Which of 11 crystals of space group Imm2 that contain sulfur has a lattice parameter a of 5.696 Å, within 0.070 Å? The lattice parameter a is calculated with LDA in VASP, one candidate at a time.

The mean atomic mass of each candidate is already known and is listed below.

```json
[
  {"candidate": "Ag2Bi2Se3S", "mean atomic mass (u)": 112.8},
  {"candidate": "Cd3TeSeS", "mean atomic mass (u)": 96.0},
  {"candidate": "Zn3TeSeS", "mean atomic mass (u)": 72.5},
  {"candidate": "ZnCd2Te2S", "mean atomic mass (u)": 96.2},
  {"candidate": "Ga2S3", "mean atomic mass (u)": 47.1},
  {"candidate": "Sc2GeTeS3", "mean atomic mass (u)": 55.2},
  {"candidate": "Na2Bi2Se3S", "mean atomic mass (u)": 91.6},
  {"candidate": "Sc2GeTe3S", "mean atomic mass (u)": 82.5},
  {"candidate": "In2S3", "mean atomic mass (u)": 65.2},
  {"candidate": "Mg2Pb3SeS4", "mean atomic mass (u)": 87.7},
  {"candidate": "Li2Bi2Se3S", "mean atomic mass (u)": 87.6}
]
```

Previous results for crystals of space group Imm2 that contain sulfur point to a simple pattern. Where the mean atomic mass is higher, the lattice parameter a is mostly larger as well, and the search follows that.

First up is Sc2GeTe3S, which gives 5.606 Å.

Below target. Next is Mg2Pb3SeS4, chosen for its higher mean atomic mass (87.7 u), and it gives 3.929 Å.

The value for Mg2Pb3SeS4 drifted away from the target despite its mean atomic mass. So mean atomic mass is not all that matters, and the search carries on. Since the value falls short, we turn to Ag2Bi2Se3S, with a higher mean atomic mass of 112.8 u. The result is 5.631 Å.

This is the crystal we were looking for, found after three runs.